Calculations with HSE06 in the unnamed plane-wave code were used to find, among 9 crystals that contain indium, one whose band gap is 2.987 eV, within 0.100 eV. One candidate was calculated at a time. The crystal structures had been relaxed with r2SCAN before these calculations were made.

Below, each candidate is given with its mean atomic mass, which was known in advance.

| candidate | mean atomic mass (u) |
|---|---|
| In3SbAsP (P3m1) | 95.4 |
| ScInW2O8 (P-3m1) | 54.6 |
| Y2ScGa2InN6 (Cm) | 46.8 |
| CrIn2F4 (I4/mmm) | 51.1 |
| InCuSe2 (R3m) | 84.1 |
| GaIn3O6 (R3) | 51.0 |
| Ga2In5N7 (R3m) | 58.0 |
| InNiCu2 (P4/mmm) | 75.2 |
| In2AsP (P3m1) | 83.9 |

Earlier results for crystals that contain indium show that those with a higher mean atomic mass mostly have a smaller band gap, and this was used to guide the choice of candidates.

The search was started with InCuSe2, which gave 0.000 eV. Too low a result was obtained, and the next candidate, GaIn3O6, was picked for its lower mean atomic mass of 51.0 u. Its result is 3.010 eV. This crystal is therefore the one that was looked for, and the search was ended there.